### Finding the share of O replaced by S that gives CaZrO3 (Pnma) a chosen formation energy

The task: find the share of O replaced by S at which CaZrO3 (Pnma) has a formation energy of −1.895 eV/atom, give or take 0.040 eV/atom. Calculations with PBE, run in Quantum ESPRESSO 7.5, will answer it. For this question, the allowed settings are 0, 16.7, 58.3, 91.7 and 100 %. A run at any other setting is not possible.

Our first try is at 100 %, and it gives −1.778 eV/atom. At this point the search has one direction open: the first run used an end setting and its value was too high. So 58.3 % is next, and it gives −2.319 eV/atom. Using a straight line through the two latest results, the estimate is about 91.0 %. The closest setting we can use is 91.7 %, and it yields −1.872 eV/atom. This result is close enough to the target of −1.895 eV/atom, and the search stops here after three runs.